This section searches 9 crystals of four elements for a mean nearest-neighbour distance of 2.5021 Å, within 0.0300 Å. Calculations are done individually with UPET, using PET-MAD-S 1.6.

The mean atomic mass of each candidate is already known and is listed below.

```
candidate    structure  mean atomic mass (u)
AlIn2B5N8         P3m1                  26.4
Ba3ZrTi2O9        Pmm2                  49.5
AlIn3Sb2P2        Amm2                  84.6
NaIn2TlC2        P-6m2                  80.2
LuNi2B2C        I4/mmm                  54.3
AlB3As2N2           Cm                  29.7
AlGaInAs3       C222_1                  72.7
Mg2Cd2Te3Se         C2                  91.9
HfTiMo2N4         P2/m                  59.3
```

For crystals of four elements, earlier results indicate that a higher mean atomic mass mostly goes with a larger mean nearest-neighbour distance. The next candidate is chosen on this basis.

1. First run: AlIn2B5N8, with a mean nearest-neighbour distance of 1.6405 Å.
2. Below target. Next is NaIn2TlC2, with a higher mean atomic mass (80.2 u). Result: 2.5219 Å.

This is the required crystal. The search is complete after two runs.